### Biaxial strain in the (100) plane needed for a chosen band gap in K6Si2O7 (P2_1/c)

We look for the biaxial strain in the (100) plane at which K6Si2O7 (P2_1/c) has a band gap of 6.705 eV. A deviation of up to 0.010 eV is accepted. Each run is an mBJ calculation with VASP. All calculations start from structures relaxed with r2SCAN. Only the settings 0, +1.5, +3 and +4.5 % are available for runs.

We start at 0 %. The result is 6.779 eV. The opening run used one end of the settings. Its value is above what we want. Only the settings on one side can help now. With +1.5 %, the result is 6.699 eV. This value is close enough to the target of 6.705 eV. The search took two runs. If exactly 6.705 eV is needed, interpolation points to about +1.39 %.